Using UPET with PET-OMat-S, we search for the biaxial strain in the (001) plane that brings the volume per atom of WSnO5 (Pm) to 14.491 Å³ within 0.030 Å³. The accessible settings are restricted to -1, -0.5, 0, +0.5 and +1 %.

Starting from +0.5 %, the calculation gives 14.356 Å³.

+1 % is chosen next because the value is too low and stretching a crystal usually gives it more volume. This run gives 14.488 Å³.

The search is complete after two runs, since this value matches the target within the tolerance.